At which pressure does Co2PI (P-6m2) reach a lattice parameter c of 6.192 Å, within 0.010 Å? PBE calculations in VASP answer this. Only the settings 0, 5, 10 and 15 GPa are available for runs.

At 0 GPa: 6.421 Å.

Because pressure usually shortens the lattice parameters, a value that is too high calls for 10 GPa. Result: 6.224 Å.

Still short of the target, so the next run goes further, to 15 GPa, and gives 6.164 Å.

Result: no setting found. 6.192 Å falls between the values for 10 GPa and 15 GPa. Closest: 15 GPa (6.164 Å). Straight-line estimate: about 12.7 GPa.